The aim is to find a crystal among 14 crystals of space group Cm whose band gap is 0.20 eV, accurate to 0.04 eV. Candidates are run one at a time with LDA in GPAW.

The following table lists the candidates together with their mean atomic mass, known beforehand.

| candidate | mean atomic mass (u) |
|---|---|
| Cd4TeSe3 | 101.77 |
| GaIn4As5 | 90.36 |
| Cs2Zn2Sb2SeS5 | 73.28 |
| SiGe9 | 68.18 |
| TaVSb2O10 | 45.39 |
| Zn4TeSe3 | 78.25 |
| AlGa2InSb3As | 90.18 |
| Fe2NiCu | 58.48 |
| Si5Ge3Sn4 | 69.43 |
| Hg4TeSe3 | 145.86 |
| Li3Al2GaO6 | 20.04 |
| B4AsP3 | 26.39 |
| SiGe6C3 | 49.99 |
| LiPSe2 | 48.96 |

Among crystals of space group Cm, a higher mean atomic mass has mostly gone with a smaller band gap in earlier results. We use this to choose the next candidate.

1. The first candidate is Si5Ge3Sn4, and its band gap comes out as 0.00 eV.
2. Since the value is too low, a crystal with a lower mean atomic mass comes next. That is Fe2NiCu, at 58.48 u, and it yields 0.00 eV.
3. The result is too low. Choosing a lower mean atomic mass, we take TaVSb2O10, whose mean atomic mass is 45.39 u, and get 1.11 eV.
4. The last two results, taken on a straight line, reach the target at a mean atomic mass of approximately 56.12 u. The candidate closest to this value is SiGe6C3 (49.99 u), for which the result is 0.00 eV.
5. Too low, then, so we look for a lower mean atomic mass and pick LiPSe2 (48.96 u). The result is 0.20 eV.

The result meets the target of 0.20 eV, so this is the crystal we wanted.